Screening point defects in crystals that contain oxygen for a target change in volume per atom

This search goes through 9 point defects in crystals that contain oxygen, calculating the change in volume per atom of each in turn with MACE-MPA-0 in MACE 0.3.16, until one reaches 1.51 % within 0.20 %.

Earlier calculations give the distance to the site's neighbours of each candidate:

| candidate | crystal structure | defect | mean distance to neighbours (Å) |
|---|---|---|---|
| IrO2 | P4_2/mnm | S-doped, cell of 24 atoms | 2.1290 |
| Ba2ZrPbO6 | P4/mmm | Sb-doped, cell of 40 atoms | 2.0428 |
| TaNb2BiO10 | Amm2 | Mo-doped, cell of 28 atoms | 1.8690 |
| BaTiO3 | Amm2 | As-doped, cell of 40 atoms | 2.3434 |
| HfZn2SnO6 | R3 | Sb-doped, cell of 40 atoms | 2.0507 |
| Ta2O5 | C2/c | 10% N | 1.9274 |
| BaNb4O6 | P4/mmm | Sb-doped, cell of 33 atoms | 2.2115 |
| BiFeO3 | R3c | Cu-doped, cell of 40 atoms | 2.1115 |
| ZnMoO4 | P2/c | Ag-doped, cell of 24 atoms | 2.2624 |

Among point defects in crystals that contain oxygen, earlier results show that a larger distance to the site's neighbours mostly goes with a larger change in volume per atom, and the choice follows this.

A first calculation, for Ag-doped ZnMoO4, returns 3.26 %.

Too high. Turning to a smaller distance to the site's neighbours, the next candidate is S-doped IrO2 (2.1290 Å), which gives 3.65 %.

Against expectation, S-doped IrO2 lands further from the target. Clearly distance to the site's neighbours alone does not decide, and the search continues. With the value too high, Ta2O5 with 10% N is tried next for its smaller distance to the site's neighbours of 1.9274 Å. Result: 1.76 %.

Linear estimate: a distance to the site's neighbours near 1.9007 Å. The closest remaining candidate is Mo-doped TaNb2BiO10 at 1.8690 Å, which yields 1.63 %.

The search ends here, after four runs: this crystal meets the target, 1.51 %.